Tuning the density of Hf3Nb3Al2C4 (P3m1) by varying the pressure

For Hf3Nb3Al2C4 (P3m1), which pressure gives a density of 9.052 g/cm³, to within 0.020 g/cm³? Calculations with SevenNet-0, run in SevenNet, will tell us. The runs are restricted to 0, 2, 4, 6 and 8 GPa, and no other settings can be used.

At 0 GPa, the first calculation gives 8.675 g/cm³. At this stage the value is too low. We know that pressure raises the density, so we move to 4 GPa and obtain 8.875 g/cm³.

A linear estimate from the last two runs puts the target at about 7.5 GPa. The nearest setting we can use is 8 GPa, giving 9.065 g/cm³. This is within the tolerance, so the search stops here.